The aim is to find, among 16 films that contain cadmium, one with an ionisation energy of 4.926 eV, to within 0.070 eV. Candidates are calculated one after another with HSE06, using VASP 6.6.1. Before these calculations, the structures had been relaxed with PBEsol.

Earlier calculations give the following values of band gap for the candidates.

```
candidate	crystal structure	film	band gap (eV)
MgCdSe2(11-20)	R3m	6.4 Å	3.0
CdHgS2(11-20)	–	8 Å, S at the surface	2.3
CaCdAsBr(11-20)	P-6m2	9.6 Å	2.2
Cd2HgTe2Se(11-20)	P3m1	6.7 Å	1.9
CdAs(010)	Pbca	7.8 Å	1.3
CdHgTeS(11-20)	R3m	8.7 Å	1.7
CdZnS2(11-20)	R3m	9.8 Å	3.1
CdSb(001)	Pbca	17.1 Å	1.0
MgZn2CdS4(11-20)	P3m1	9.8 Å	3.6
HgCdTe2(11-20)	R3m	6.9 Å	1.7
CdS(001)	rock salt	10.8 Å	1.3
CdSe(10-10)	–	11 Å, Se at the surface	2.1
ZnCdTe2(110)	I-42d	6.7 Å	2.3
Mg2ZnCdO4(11-20)	P3m1	8.3 Å	3.1
ZnCdHgTe3(010)	Imm2	9.0 Å	1.9
CaCdTe2(110)	–	9 Å, Cd at the surface	0.8
```

Earlier results for films that contain cadmium show that those with a larger band gap mostly have a higher ionisation energy. This guides the choice of the next candidate.

Candidate 1 is HgCdTe2(11-20). The calculation gives 5.488 eV. The result is too high. We move to a crystal with a smaller band gap, CdSb(001) (1.0 eV), which gives 4.759 eV. Since the value lies below the target, we take CdAs(010), whose band gap is larger at 1.3 eV. Its result is 4.916 eV. The result is within the tolerance. This is the crystal we were searching for.